**Search for the pressure that gives CaZrAl2O6 (R32) a target density**

For CaZrAl2O6 (R32), the pressure is varied until the density equals 4.83 g/cm³ within 0.01 g/cm³. All runs use PBEsol in Quantum ESPRESSO. Calculations are possible at 0, 1.5, 3 and 4.5 GPa and at no other setting.

The first run is made at 0 GPa. Result: 4.76 g/cm³.

The value so far is too low. Since pressure raises the density, 1.5 GPa was run next. It gave 4.79 g/cm³.

The last two runs, joined by a straight line, point to about 3.5 GPa. At 3 GPa, the nearest available, 4.83 g/cm³ is obtained.

This is close enough to the target. The search was completed in three runs.